**Which of the crystals of four elements has the wanted minimum direct gap**

The question is which of 9 crystals of four elements has a minimum direct gap of 1.034 eV, within 0.200 eV. The minimum direct gap is calculated with PBE in VASP, one candidate at a time. Earlier calculations already give the formation energy of every candidate. They are listed below.

| candidate | structure | formation energy (eV/atom) |
|---|---|---|
| Sr2ScNbO6 | Pmm2 | -3.0905 |
| AlGaTlP3 | Imm2 | -0.2500 |
| LuScTa2Se8 | Cm | -0.9266 |
| BaAlGaTe4 | I222 | -0.8356 |
| AlGa3In2N6 | Pm | -0.3504 |
| LuSc2AlO6 | R3 | -3.3418 |
| Al2Ga2AsP3 | Amm2 | -0.4897 |
| Al3GaIn2As6 | Cm | -0.3662 |
| NaLiAs2F12 | R-3m | -2.3598 |

Earlier results for crystals of four elements show that those with a higher formation energy mostly have a smaller minimum direct gap. I used this to choose the candidates. For AlGa3In2N6, the first candidate, the result is 0.557 eV. The value is too low, so a lower formation energy is needed. BaAlGaTe4, at -0.8356 eV/atom, gives 1.131 eV. So this crystal is the one that was wanted, and no further candidates need to be checked.